Calculations with optB88-vdW+U in VASP 6.6.1, carried out for one candidate at a time, are used to find which of 10 crystals that contain oxygen has a mean nearest-neighbour distance of 2.2207 Å within 0.0090 Å.

For each candidate, the mean atomic mass is available in advance:

```
candidate         structure  mean atomic mass (u)
PbTiO3     cubic perovskite                 60.61
KSrTi2O6             P4/mmm                 31.84
Ni3O4                 Fd-3m                 34.30
Mn3WO6                  R-3                 44.46
In2O                  Pn-3m                 81.88
KSrNb2O6             P4/mmm                 40.85
Sr2TiSnO6            P4/mmm                 43.78
CdO             zinc blende                 64.20
HfTiNb2O8              Cmm2                 45.01
HfTiTa2O8              Cmm2                 59.69
```

For crystals that contain oxygen, previous results show a larger mean nearest-neighbour distance in most cases where the mean atomic mass is higher. This relation directs the search. The initial calculation, for PbTiO3, yields 2.1543 Å. A result below the target calls for a crystal with a higher mean atomic mass. The next candidate, CdO (64.20 u), gives 2.2186 Å. This crystal thus meets the target of 2.2207 Å within the tolerance and ends the search after two runs.